Among 9 crystals of three elements, one was sought with a Debye temperature of 137 K, within 10 K. The PET-OMat-S calculations, run in UPET, took one candidate at a time.

For each candidate, the mean nearest-neighbour distance was known from previous calculations. These values are collected in the following table.

```
candidate  structure  mean nearest-neighbour distance (Å)
Ti4Ir7Ge6      Im-3m                               2.5956
In3As2P        I-4m2                               2.6369
V5W2N7         P-6m2                               2.0978
Sr3Ru2S7        C2/m                               2.5204
Hg5Te4Se        Imm2                               2.8138
Zr2PC          P-3m1                               2.4425
Zr7HfS4           Cm                               2.6550
GaIn2P3       Cmc2_1                               2.4499
Ga5InP6         P3m1                               2.3935
```

For crystals of three elements, earlier results suggested that a larger mean nearest-neighbour distance usually meant a lower Debye temperature, so the search followed that lead.

The first candidate was V5W2N7, with a Debye temperature of 772 K.

Since the value was above the target, Hg5Te4Se was tried next, with a larger mean nearest-neighbour distance of 2.8138 Å. The result was 138 K.

That was close enough to 137 K, so this crystal was the one the search had been looking for. It took two runs.